We want the density of TiC (rock salt) to come to 5.12 g/cm³, give or take 0.01 g/cm³, and we look for the pressure that does this. Each run is a GFN1-xTB calculation in tblite 0.8.0. Only 0, 2.5, 5 and 7.5 GPa can be chosen as settings for a run.

We start at 0 GPa and obtain 5.07 g/cm³. The value so far is too low. Since pressure raises the density, the next run uses 2.5 GPa, which gives 5.12 g/cm³. Since this lies within the tolerance, we stop here.